Screening crystals that contain aluminium by estimated Vickers hardness

I look among 15 crystals that contain aluminium for one with an estimated Vickers hardness of 2.9 GPa within 0.5 GPa, calculating each candidate in turn with MACE-MPA-0+D3(BJ) in MACE.

From earlier calculations, I already have the bulk modulus for every candidate:

| candidate | structure | bulk modulus (GPa) |
|---|---|---|
| Al6GaP7 | Cm | 99 |
| Al2In2As3P | Pmm2 | 74 |
| AlN | zinc blende | 211 |
| AlSb | wurtzite | 59 |
| Al2Ga5InSb2P6 | Pm | 72 |
| AlGa3In2N6 | Cm | 153 |
| Al3In3Sb4As2 | Cm | 54 |
| Al5GaN6 | P31m | 180 |
| Al2GaIn5Sb2P6 | Pm | 67 |
| Al3Ga2InAs5P | Cm | 80 |
| Al5InP6 | P31m | 93 |
| Al2GaIn4P7 | R3m | 82 |
| Al2GaInN4 | P-4m2 | 179 |
| AlGa3In2As6 | C222 | 65 |
| Al4As2PN | I-4 | 109 |

For crystals that contain aluminium, a higher bulk modulus has mostly gone with a higher estimated Vickers hardness in earlier results, and this guided my choice.

My first calculation is for AlGa3In2N6 and gives 12.4 GPa. That is too high, so I take a crystal with a lower bulk modulus next: Al3In3Sb4As2, with 54 GPa. It gives 3.2 GPa. With this result, the search is complete. This is the crystal I was after.